The task is to find the strain along [001] under uniaxial stress at which the uniaxial stress of CoNiPd2Ge4 (Pm) reaches −1.84 GPa, within 0.20 GPa. Calculations with LDA in the unnamed code answer this. Calculations are available only at -1.5, -0.75, +0.75 and +1.5 %.

The first run is at −0.75 %. It gives −0.98 GPa. A result that is too high calls for a change of setting. The change is chosen because more stretching needs more tensile stress. −1.5 % is taken next. It yields −1.82 GPa. The tolerance is met. The search took two runs in total.